To find the biaxial strain in the (111) plane that gives Na2Se (antifluorite) a minimum direct gap of 2.646 eV within 0.004 eV, I ran r2SCAN calculations in VASP. The setup allows runs at -0.5, 0, +0.5 and +1 % and at no other settings.

Starting at 0 % gives 2.689 eV. The value lies above the target. To learn which way to go, a second run was made at +1 %, giving 2.613 eV. A straight line through the last two runs reaches the target at about +0.57 %. The nearest available setting is +0.5 %, which gives 2.648 eV. That is close enough to 2.646 eV, so no further runs are needed.